The aim is an effective electron mass of 0.24 mₑ, within 0.02 mₑ, among 8 crystals that contain aluminium. Each candidate gets its own PBEsol calculation in VASP.

Previous calculations give these band gaps for the candidates.

```
candidate           band gap (eV)
LuAlGa2Se6 (R3)               0.5
Al4In4Sb7As (Fmm2)            0.4
Zn2AlPN4 (I-4)                3.0
LuAl2InO6 (Cm)                3.0
LaLuAl2O6 (Pm)                2.1
La2AlBiO6 (I4/m)              1.7
Al2Se3 (R3)                   1.1
Al2Ga4As5P (P3m1)             0.7
```

Within crystals that contain aluminium, earlier results mostly pair a larger band gap with a larger effective electron mass. The selection follows this.

Starting with LuAlGa2Se6, the result is 0.10 mₑ.

Too low. Next is Al2Se3, which has a larger band gap (1.1 eV), giving 0.18 mₑ.

A linear estimate from the last two results places the target near a band gap of 1.6 eV. The closest remaining candidate is La2AlBiO6 (1.7 eV), which gives 0.91 mₑ.

Ending the search at this point. The runs made so far, read together with the search rule, place the band gap of the wanted crystal between 1.1 eV and 1.7 eV. No candidate left untried has a band gap in that interval. The nearest we came was Al2Se3's value of 0.18 mₑ.